Goal: find the strain along [100] under uniaxial stress at which the mean nearest-neighbour distance of Ti2SiGe (P2/m) equals 2.6293 Å to within 0.0004 Å. Method: PBE calculations in GPAW 26.7.0. The available settings are -3.6, -2.4, -1.2 and 0 %. Values between them cannot be run.

Starting at 0 %, the calculation gives 2.6233 Å. The result of the first run, made at the edge of the range of settings, was below the target. This leaves settings on one side only. Of these, -1.2 % is run next, with the result 2.6265 Å.

A straight line through the last two runs reaches the target at about -2.3 %. The nearest available setting is -2.4 %, and it gives 2.6290 Å. The value is close enough to the target of 2.6293 Å, so no further run is needed.

All runs from this section are collected in the following table, in the order they were carried out.

\begin{tabular}{lr}
\hline
strain (\%) & mean nearest-neighbour distance (Å) \\
\hline
0 & 2.6233 \\
-1.2 & 2.6265 \\
-2.4 & 2.6290 \\
\hline
\end{tabular}